## Search among elemental crystals for a target maximum zone-centre phonon frequency without LO shift

Target: a maximum zone-centre phonon frequency without LO shift of 131.14 cm⁻¹, within 6.00 cm⁻¹. Candidates: 10 elemental crystals. Each is calculated with PBE in VASP, one at a time.

The volume per atom of each candidate is known from earlier calculations:

```
candidate  structure  volume per atom (Å³)
Ga              Cmce                 20.30
W                hcp                 16.56
Cd            P6/mmm                 23.59
Pb           diamond                 43.58
Au               hcp                 18.01
As              R-3m                 22.67
Sm               hcp                 38.62
C            diamond                  5.70
Te            P3_221                 35.05
Co          P6_3/mmc                 10.83
```

Earlier results for elemental crystals show that those with a larger volume per atom mostly have a lower maximum zone-centre phonon frequency without LO shift. This guides the choice.

First candidate: Pb. Result: 104.60 cm⁻¹.

To bring the value up, a crystal with a smaller volume per atom is chosen. This is Sm (38.62 Å³), which gives 85.51 cm⁻¹.

This goes against the rule of thumb: Sm moved the value away from the target. So the volume per atom alone does not decide it. We continue. To bring the value up, a crystal with a smaller volume per atom is chosen. This is Te (35.05 Å³), which gives 129.79 cm⁻¹.

This meets the target of 131.14 cm⁻¹. The search ends here.